At what biaxial strain in the (10-10) plane does the density of Ti (hcp) reach 4.47 g/cm³, to within 0.01 g/cm³? We answer this with calculations using GFN1-xTB in tblite. Only the settings -2.4, -1.2, 0, +1.2 and +2.4 % are open to calculation, and no values in between can be tried.

Our first calculation is made at 0 %. It gives 4.36 g/cm³. So far the value is too low. Physics gives a clear hint here: stretching a crystal usually lowers its density. Following that hint, we move to −1.2 % and obtain 4.42 g/cm³. By a straight-line estimate from the two latest runs, we need about −2.2 %. The closest setting is −2.4 %, which gives 4.47 g/cm³. This result lies within the tolerance, which completes the search.